This search determines the strain along [1-100] under uniaxial stress that brings the minimum direct gap of SnS2 (R-3m) to 2.480 eV, within 0.005 eV. Calculations use HSE06+D3(BJ) and are performed in the unnamed code. Runs are available only at the following settings: 0, +1.5, +3 and +4.5 %.

Starting at 0 %, the result is 2.534 eV. The initial run, at the outermost available setting, gave a value that is too high. One side of the range is left. +1.5 % is tried next and yields 2.508 eV. A straight line through the two most recent results crosses the target at approximately +3.1 %. Calculated at +3 %: 2.479 eV. The search is terminated: the tolerance is satisfied after three runs.